## Finding among crystals that contain carbon a crystal with a given density

The target is a density of 13.823 g/cm³, within 0.300 g/cm³, and the candidates are 10 crystals that contain carbon. Calculations with LDA in SIESTA are run for one candidate after another. The search is guided by the mean atomic mass, which is known for each candidate and listed here.

```
candidate           mean atomic mass (u)
Hf2CO (R-3m)                        96.2
TiNb2CN2 (P3m1)                     45.6
Zr3CN2 (Immm)                       52.3
Si6Ge3PbC4 (R3m)                    45.8
Ta3NbC4 (Pmmm)                      85.5
Sc3TlC (Pm-3m)                      70.3
NbGeSnC (R3m)                       74.1
Ti3SiC2 (P6_3/mmc)                  32.6
Ti3Al2W3C4 (P3m1)                   66.4
TaNbC2 (P-6m2)                      74.5
```

For crystals that contain carbon, earlier results indicate that the density is mostly higher where the mean atomic mass is higher. The search uses this to decide which candidate to try. The first candidate is Si6Ge3PbC4, with a calculated density of 5.213 g/cm³. The last result falls short of the target, so Hf2CO is calculated next, with a higher mean atomic mass of 96.2 u. It gives 13.702 g/cm³. That meets the target of 13.823 g/cm³ within the tolerance, and the search stops after two runs.